# Tuning the volume per atom of Ba2YNbO6 (Fm-3m) by biaxial strain in the (110) plane

Using SevenNet and SevenNet-0, a series of runs was performed on Ba2YNbO6 (Fm-3m) to locate the biaxial strain in the (110) plane at which its volume per atom equals 15.572 Å³ within 0.030 Å³. Calculations are available only at -1.5, -0.75, 0, +0.75 and +1.5 %.

Starting at 0 %, the calculation returns 15.713 Å³. So far the value is too high. It is known that stretching a crystal usually gives it more volume. The search therefore continues with −0.75 %, and the result is 15.570 Å³. This agrees with the target of 15.572 Å³ within the tolerance, and the search ends after two runs.